## Mean nearest-neighbour distance of PtSi (Pnma) as a function of share of Si replaced by Ge

This experiment determines, with PET-OMat-S in UPET, the share of Si replaced by Ge at which PtSi (Pnma) has a mean nearest-neighbour distance within 0.004 Å of 2.430 Å. The available settings are limited to 0, 25, 50, 75 and 100 %, and each run uses one of these.

At 100 % the first result is 2.514 Å. The first run used an end setting of the range and its result was too high, so only settings on one side remain. The next is 50 %, which gives 2.454 Å. On a linear estimate the target lies at about 30 %. Of the settings available, 25 % is nearest. It gives 2.443 Å. The change was in the right sense but too small. A run further along, at 0 %, yields 2.430 Å. This meets the target of 2.430 Å: at 0 % the result is 2.430 Å, after four runs in all.